This section finds the strain along [11-20] under uniaxial stress that gives SiC (P6_3mc) a uniaxial stress of -4.5 GPa. The tolerance is 0.8 GPa. MACE-MPA-0 calculations in MACE 0.3.16 are used. Runs are possible only at -2, -1, +1 and +2 %.

The search begins at +1 %, which gives 4.1 GPa. The value so far is too high. Since more stretching needs more tensile stress, the next setting is -2 %. It gives -8.4 GPa. Drawing a straight line through the last two results gives about -1.1 %. At -1 %, the nearest setting, the result is -4.1 GPa. That is close enough to -4.5 GPa. No further runs are needed.